Search over biaxial strain in the (0001) plane for a chosen mean nearest-neighbour distance of WS2 (P6_3/mmc)

This search sought the biaxial strain in the (0001) plane giving WS2 (P6_3/mmc) a mean nearest-neighbour distance of 2.395 Å, within 0.002 Å. All runs used MACE-MPA-0+D3(BJ) with MACE 0.3.16. Runs were possible only at -2.4, -1.2, 0, +1.2 and +2.4 %.

A first calculation at 0 % returned 2.408 Å.

It is known that stretching a crystal usually moves its atoms apart. Because the current value was too high, −1.2 % was chosen next. It gave 2.401 Å.

A linear estimate from the last two runs put the target near −2.2 %. The run at −2.4 %, the closest setting available, gave 2.394 Å.

This was close enough to 2.395 Å to end the search. In total it took three runs.